Determination of the pressure at which BSbN2 (Pmmn) attains a specified lattice parameter a

A value of the pressure is sought for which BSbN2 (Pmmn) has a lattice parameter a of 2.7081 Å, within 0.0009 Å. The lattice parameter a is calculated with rev-vdW-DF2 using VASP 6.6.1. Calculations are available only at the settings 0, 1.5, 3 and 4.5 GPa.

The initial run is carried out at 0 GPa and gives 2.7156 Å. Because pressure usually shortens the lattice parameters, a value that is too high indicates on which side the search should continue. Accordingly, 3 GPa is tried next, and 2.7058 Å is obtained.

As the target is enclosed by the runs at 0 GPa and 3 GPa, the intermediate setting 1.5 GPa is chosen. It gives 2.7102 Å. The results for 1.5 GPa and 3 GPa, two adjacent settings, bracket the target of 2.7081 Å, yet neither lies within the tolerance, so no setting can be given. Of the two, 1.5 GPa comes closest, with 2.7102 Å. The target is reached at about 2.2 GPa when a straight line is drawn between the two results.